Finding the biaxial strain in its plane for a target band gap in WMoO6 (single layer)

The question is at which biaxial strain in its plane the band gap of WMoO6 (single layer) reaches 3.42 eV, within 0.03 eV. Calculations with PBE0@PBE in GPAW answer it. The crystal structures had been relaxed beforehand with a different method, r2SCAN. Calculations are available only at -1, 0, +1 and +2 %.

At +1 %, the first run gives 3.78 eV. The result is above the target. A single run gives no direction. So a second run follows at 0 %, and it gives 3.59 eV. A straight line through the two latest runs suggests about -0.9 %. The run is made at -1 %, the closest available setting. It gives 3.43 eV. This value is close enough to 3.42 eV. The search ends after three runs.

All runs from this section appear in the table below. They are given in the order in which they were made.

```
strain (%)  band gap (eV)
1                    3.78
0                    3.59
-1                   3.43
```